The aim is to find the biaxial strain in the (001) plane at which the in-plane stress of Si11Ge5 (Pm) reaches 1.029 GPa, within 0.200 GPa. Calculations with r2SCAN in VASP 6.6.1 answer this. Calculations could be carried out at -1, -0.5, +0.5 and +1 % and at no other settings.

The starting point is +1 %. It gives 2.132 GPa. The result so far is too high. It is known that more stretching needs more tensile stress. The next run therefore uses +0.5 %. It gives 1.097 GPa. This is close enough to the target value of 1.029 GPa. The search therefore ends.